The question was which of 12 indium-doped crystals that contain carbon had a change in volume per atom of 0.4 %, within 0.1 %. We calculated the change in volume per atom one candidate at a time, with PET-OMAD-S in UPET 0.3.1. The distance to the site's neighbours of every candidate was already known from earlier calculations. Here they are.

| candidate | crystal structure | defect | mean distance to neighbours (Å) |
|---|---|---|---|
| GeSn2C | P-4m2 | In-doped, cell of 32 atoms | 2.44 |
| MoSiC2 | R3m | In-doped, cell of 28 atoms | 2.18 |
| Si3GeSnC3 | P3m1 | In-doped, cell of 32 atoms | 2.21 |
| Si9GeC2 | Cm | In-doped, cell of 24 atoms | 2.17 |
| Si4GeC5 | I-4 | In-doped, cell of 40 atoms | 2.16 |
| TaSiC2 | P3m1 | In-doped, cell of 32 atoms | 2.17 |
| Cu3HgC | R-3m | In-doped, cell of 35 atoms | 2.80 |
| Si6GeC5 | Pmm2 | In-doped, cell of 48 atoms | 2.18 |
| TiNbAlC | P-6m2 | In-doped, +0.5% biaxial strain in the (0001) plane, cell of 32 atoms | 2.98 |
| SnGeSiC | R3m | In-doped, cell of 28 atoms | 2.19 |
| MoC | NiAs type | In-doped, cell of 36 atoms | 2.31 |
| Si7SnC8 | F-43m | In-doped, cell of 32 atoms | 2.15 |

The choice followed earlier results for indium-doped crystals that contain carbon. In these, the change in volume per atom was mostly smaller where the distance to the site's neighbours was larger.

The first candidate was In-doped Si3GeSnC3. Its change in volume per atom came out as 2.5 %. Above the target. A crystal with a larger distance to the site's neighbours was needed. We took In-doped Cu3HgC (2.80 Å), which gave 0.4 %. This crystal met the target of 0.4 %. The search ended.